We require a crystal, from 11 crystals of space group P-6m2, whose formation energy is -0.6569 eV/atom (tolerance 0.0300 eV/atom). Each candidate is calculated in turn with VASP at the PBEsol level. For each candidate, the mean nearest-neighbour distance from previous calculations is tabulated below.

```
candidate  mean nearest-neighbour distance (Å)
Sn2SbCl                                  3.071
Ti2GeO3                                  2.140
ZrTaAlC                                  2.388
ZrHfNi6                                  2.490
Cr4AlSnC2                                2.153
CaHgGeSb2                                2.811
K10BrN3                                  2.876
RbLi2CuS2                                2.760
PtRu9                                    2.618
Li2CuAgS2                                2.511
NiAgIr6                                  2.671
```

For crystals of space group P-6m2, previous results indicate that the formation energy is mostly higher where the mean nearest-neighbour distance is larger. The choice of the next candidate follows this trend.

1. Starting with PtRu9, the formation energy comes out at 0.0043 eV/atom.
2. Since the value is too high, the search moves to a smaller mean nearest-neighbour distance and takes ZrTaAlC (2.388 Å), which yields -0.6542 eV/atom.

The result lies within tolerance of the target of -0.6569 eV/atom, so the search closes with this crystal.